Among 11 crystals that contain hafnium, which one has a formation energy equal to -1.70 eV/atom, to within 0.10 eV/atom? We answer this by calculating the formation energy of candidates in turn, using PBEsol in GPAW 26.7.0. From earlier calculations, the volume per atom of each candidate is already known, as listed below.

```
candidate     structure  volume per atom (Å³)
Hf4C3N            Pm-3m                12.091
HfTi7S8           P-6m2                14.679
Zr2HfGeO8          C222                13.173
ZrHf3Si6Ge2          C2                16.282
Hf2CN               R3m                15.028
Sr2HfTiO6         Fm-3m                12.845
ZrHf2GeO8         I-42m                10.778
HfWSi              P3m1                17.458
HfSi          NiAs type                19.565
Hf5NbC3            P31m                15.638
Zr3Hf3Al6C10      P-3m1                11.912
```

In earlier results for crystals that contain hafnium, those with a larger volume per atom have mostly had a higher formation energy, so we choose candidates with this in mind. The search opens with Hf5NbC3, which gives -0.64 eV/atom. Since the value is too high, we choose Zr2HfGeO8, with a smaller volume per atom of 13.173 Å³, and obtain -3.01 eV/atom. A straight line through the last two results puts the target at a volume per atom of about 14.536 Å³. Of the candidates left, HfTi7S8 (14.679 Å³) comes nearest, and it gives -1.64 eV/atom. With this result we have found the crystal sought, and the search ends.